## Tuning the mean nearest-neighbour distance of Ni3CuSn2Bi (Cm) by strain along [001] under uniaxial stress

We look for the strain along [001] under uniaxial stress that brings the mean nearest-neighbour distance of Ni3CuSn2Bi (Cm) to 2.506 Å, to within 0.001 Å, with PBEsol calculations run in VASP 6.6.1. Runs can be done only at -2, -1, 0, +1 and +2 %.

We start at 0 % and obtain 2.521 Å. So far the result is too high, and stretching a crystal usually moves its atoms apart. The search therefore moves to −1 % and obtains 2.514 Å. From a straight line through the last two points, the target lies at about −2.1 %. At −2 %, the nearest available setting, the run gives 2.506 Å. That meets the target 2.506 Å within the tolerance. Search complete after three runs.